**Using the biaxial strain in the (001) plane to reach a given band gap for Ge3Sn5O8 (P4mm)**

The task is to find the biaxial strain in the (001) plane at which Ge3Sn5O8 (P4mm) has a band gap of 0.75 eV, within 0.03 eV. The calculations are carried out with HSE06@PBE in GPAW. Each crystal structure was first relaxed with rev-vdW-DF2, and the calculations were then performed on the relaxed structures. The set of available settings is limited to -2.4, -1.2, 0, +1.2 and +2.4 %.

The first run, at 0 %, gives 1.01 eV. That value is too high, but a single run does not show in which direction to move. A second run at −1.2 % gives 0.87 eV.

A straight line through the last two runs reaches the target at about −2.2 %. The nearest available setting is −2.4 %, which gives 0.73 eV. This is within the tolerance, so the search stops here.